Out of 12 crystals of space group Cmcm that contain oxygen, one with a refractive index of 2.07 is sought, within 0.01. Each candidate is calculated in turn with PBEsol in the unnamed plane-wave code. Known values of the band gap, from earlier calculations, are listed for each candidate below.

```
candidate  band gap (eV)
MgSnO3              1.99
BaSr2O3             2.70
BaMgSO              2.41
SrTe2O6             1.95
BaCdSO              1.63
SrO2                2.57
BaCaSO              2.04
BaTe2O6             1.91
Ba2SrO3             2.57
MgZr2O5             4.34
MgGeO3              2.77
MgSiO3              4.95
```

For crystals of space group Cmcm that contain oxygen, earlier results show that the refractive index is mostly lower where the band gap is larger. This helps in choosing which candidate to try.

The first calculation, for MgZr2O5, gives 2.00.

Since the value is too low, MgGeO3 is chosen next for its smaller band gap, 2.77 eV. It gives 2.00.

The value lies below the target, so the next candidate needs a smaller band gap. BaMgSO, with 2.41 eV, gives 2.14.

Since the value is too high, BaSr2O3 is chosen next for its larger band gap, 2.70 eV. It gives 2.07.

That matches the target of 2.07, so this is the crystal sought. The search stops here.